Of 11 films with (101) faces that contain arsenic, one is sought whose work function is 4.200 eV, within 0.030 eV. Runs use PBEsol in VASP, one candidate after another.

From earlier calculations, the candidates have the following values of mean nearest-neighbour distance.

| candidate | crystal structure | film | mean nearest-neighbour distance (Å) |
|---|---|---|---|
| KFe2As2(101) | I4/mmm | 7.1 Å | 2.493 |
| CsFe2As2(101) | I4/mmm | 7.2 Å | 2.545 |
| RbFe2As2(101) | I4/mmm | 10.7 Å | 2.510 |
| BaRh2As2(101) | I4/mmm | 7.7 Å | 2.561 |
| BaRu2As2(101) | I4/mmm | 11.8 Å | 2.588 |
| BaNi2As2(101) | I4/mmm | 11.6 Å | 2.484 |
| SrFe2As2(101) | I4/mmm | 11.1 Å | 2.443 |
| SrCo2As2(101) | I4/mmm | 7.4 Å | 2.423 |
| BaCr2As2(101) | I4/mmm | 11.5 Å | 2.575 |
| CaCo2As2(101) | I4/mmm | 11.0 Å | 2.382 |
| EuCo2As2(101) | I4/mmm | 7.4 Å | 2.393 |

Among films with (101) faces that contain arsenic, a larger mean nearest-neighbour distance has mostly gone with a smaller work function in earlier results. The search uses this as a guide, within films with (101) faces that contain arsenic.

The first candidate is EuCo2As2(101), with a work function of 4.486 eV. That is too high, so next comes a crystal with a larger mean nearest-neighbour distance: SrFe2As2(101), at 2.443 Å. It gives 4.328 eV. A straight line through the two latest results meets the target at a mean nearest-neighbour distance of about 2.484 Å. BaNi2As2(101) (2.484 Å) is the nearest still untried, and it gives 4.198 eV. This is the crystal in question, and the search ends.